The aim here is to find the pressure at which ZrGe2SnO6 (R3m) has a lattice parameter c of 14.01 Å, give or take 0.06 Å, using calculations with PBEsol in VASP. Any answer has to come from a short list, since runs are available at 0, 3, 6 and 9 GPa and nowhere in between.

The opening run is made at 3 GPa and returns 14.39 Å. Because pressure usually shortens the lattice parameters, a value that is too high points towards 6 GPa. Running that setting yields 14.13 Å. That moved in the right direction but fell short, so we go further, to 9 GPa, and get 13.84 Å. No setting meets the target of 14.01 Å. It lies between the values for the adjacent settings 6 GPa and 9 GPa, and both fall outside the tolerance. 6 GPa comes closest, with 14.13 Å. A simple linear interpolation puts the crossing point at around 7.2 GPa.

For reference, all the runs are gathered in the table that follows, in the order they were made.

| pressure (GPa) | c (Å) |
|---|---|
| 3 | 14.39 |
| 6 | 14.13 |
| 9 | 13.84 |